## Debye temperature as a selection criterion within crystals of three elements

The question here is which of 10 crystals of three elements has a Debye temperature of 258.33 K, within 20.00 K. The Debye temperature was calculated with MACE-MPA-0 in MACE 0.3.16, for one candidate at a time. The mean atomic mass of every candidate is known in advance and is listed below.

| candidate | structure | mean atomic mass (u) |
|---|---|---|
| Ti3IrSi4 | Pm | 56.0 |
| CaZn3Cu2 | Cmmm | 60.6 |
| VCrO3 | R32 | 30.2 |
| LiCuO | Cmme | 28.8 |
| CaY2Se4 | spinel | 76.3 |
| NiPd5Si3 | Amm2 | 75.0 |
| HfWN2 | P-6m2 | 97.6 |
| MgHgTe2 | P6_3mc | 120.0 |
| ScInN2 | Cm | 46.9 |
| Ca4Te3Se | Pm-3m | 77.8 |

The choice is guided by earlier results for crystals of three elements: those with a higher mean atomic mass mostly have a lower Debye temperature.

For the first candidate, Ti3IrSi4, the calculation yields a Debye temperature of 421.74 K. Too high a value calls for a higher mean atomic mass. The next candidate is Ca4Te3Se, at 77.8 u, and it gives 265.82 K. That matches the target of 258.33 K, so this is the crystal sought, found after two runs.